The target is a band gap of 0.8 eV, within 0.1 eV, and the candidates are 8 crystals of space group Cmmm. Calculations with HSE03 in VASP 6.6.1 are run for one of them at a time. The structures used here were not relaxed with the same method. They had been relaxed earlier with PBE.

For every candidate we already have the mean atomic mass, and the table gives it.

```
candidate,mean atomic mass (u)
ZrTiO4,34
SiCO4,17
GeSnTe4,117
Mg2Cd2SeS3,56
Na2ScTe2F,61
SnSiO4,35
ZrSiO4,31
TaNb2VO8,45
```

In earlier results for crystals of space group Cmmm, the mean atomic mass and the band gap mostly move in opposite directions: a higher mean atomic mass tends to come with a smaller band gap. This informs which candidate we take.

First we calculate ZrTiO4 and obtain 3.3 eV.

That is too high, so we turn to a crystal with a higher mean atomic mass: Na2ScTe2F, whose mean atomic mass is 61 u. It gives 0.8 eV.

With this crystal the target of 0.8 eV is met, and the search ends after two runs.